I searched for the biaxial strain in the (0001) plane that gives CsMgCl3 (P6_3/mmc) a mean nearest-neighbour distance of 2.773 Å, accepting a deviation of 0.001 Å. All runs used PBE with SIESTA. It should be said that the calculations are restricted to -0.5, 0, +0.5 and +1 %.

At 0 %, the calculation gives 2.769 Å.

At this point the result is too low. It is known that stretching a crystal usually moves its atoms apart, so the search moves to +0.5 %. This gives 2.773 Å.

The target is met at +0.5 %, where the calculation gives 2.773 Å. In total, two runs were made.